**Setting the biaxial strain in the (0001) plane to match a wanted strain normal to the plane for MgTiBi2O6 (R-3)**

Goal of this workflow: a strain normal to the plane of 1.8 % (within 0.2 %) for MgTiBi2O6 (R-3), reached by adjusting the biaxial strain in the (0001) plane. Each run is a PBEsol calculation in VASP. The settings available for a run are -3, -1.5, +1.5 and +3 %, and nothing in between.

Our first setting is +3 %, which gives -1.3 %. So far the value is too low, and a crystal that is stretched in a plane usually gets thinner across it. That points to -1.5 % as the next setting, and it gives 0.8 %.

The last two results, joined by a straight line, point to about -3.6 %. Running at the nearest available setting, -3 %, gives 1.7 %. This is within the tolerance of the target, so the search stops here.